Objective: identify which of 11 crystals that contain zirconium has a formation energy of -1.0690 eV/atom, within 0.1000 eV/atom. The formation energy is calculated for one candidate at a time with LDA in CP2K.

For each candidate, the volume per atom from earlier calculations is as follows.

```
candidate  structure  volume per atom (Å³)
ZrTiN         Pmn2_1                13.567
ZrAl2PbO6      I-42m                 9.979
Zr2AlC      P6_3/mmc                16.619
ZrAl            Cmcm                18.652
ZrAg          P4/nmm                18.897
ZrSe2       fluorite                22.511
ZrSnS4          P2/m                21.244
ZrTi2N3         C2/m                 9.939
ZrSeS          P-3m1                22.310
ZrSnTe4          I-4                35.279
ZrO2        fluorite                10.572
```

In earlier results for crystals that contain zirconium, crystals with a larger volume per atom mostly also had a higher formation energy, and this is used to direct the search. Run 1, ZrAl2PbO6: -2.8890 eV/atom. To raise the result, ZrSeS is chosen, whose volume per atom is larger (22.310 Å³). Its value is -1.5767 eV/atom. The value is too low. ZrSe2, with its larger volume per atom of 22.511 Å³, is calculated next and yields -1.0779 eV/atom. The value lies within the tolerance around the target of -1.0690 eV/atom, so this crystal is the one sought.